Which of 10 crystals that contain carbon has a static permittivity of 9.4, within 0.4? Each candidate is calculated in turn. The calculations use PBEsol in VASP. Earlier calculations give the band gap of each candidate. The table lists them.

```
candidate  structure  band gap (eV)
ZrSn3C4        P-43m           1.67
NaCO2         P2_1/c           3.31
TiSi3C4        P-43m           1.82
NaPCO            R3m           2.51
BaCdC2O6        R-3m           2.67
GeCO4            I-4           4.58
CN              Pnnm           3.76
CaC2            C2/c           1.71
K2ZnC2O6        R-3m           2.88
Li2CO3          C2/c           5.01
```

The candidates are crystals that contain carbon. For such crystals that contain carbon, earlier results link a larger band gap with a lower static permittivity in most cases. The choice relies on this link.

TiSi3C4 is calculated first. Its static permittivity is 15.5. The result is too high. Next comes CN, with a larger band gap of 3.76 eV. Its value is 6.7. A straight line through the last two results puts the target at a band gap of about 3.16 eV. Of the remaining candidates, NaCO2 comes nearest, at 3.31 eV. It gives 5.7. Against the rule of thumb, NaCO2 moved the value away from the target. The band gap does not settle everything. The search carries on. A crystal with a smaller band gap is required, as the last value is too low. NaPCO, whose band gap is 2.51 eV, yields 9.7. It matches the target of 9.4. The search stops after four runs.